## The shear strain between [11-20] and [0001] at which GaN (wurtzite) reaches a target minimum direct gap

For GaN (wurtzite), we search for the shear strain between [11-20] and [0001] at which the minimum direct gap equals 3.762 eV within 0.009 eV. All runs use G0W0@HSE06 in VASP. The structures come from a prior relaxation with HSE06. Runs are possible at 0, +1.5, +3 and +4.5 %, and at no other setting.

The first run, at +4.5 %, gives 3.572 eV. We start at the end of the available settings, and the value comes out too low. The remaining settings all lie on one side, so we take +1.5 % next and find 3.691 eV. The linear estimate from the last two runs points to about −0.3 %. We run at 0 %, the closest available setting, and obtain 3.762 eV. That is close enough to the target 3.762 eV, and the search ends. It takes three runs in total.

The following table collects the runs in the sequence in which they are carried out.

| strain (%) | minimum direct gap (eV) |
|---|---|
| 4.5 | 3.572 |
| 1.5 | 3.691 |
| 0 | 3.762 |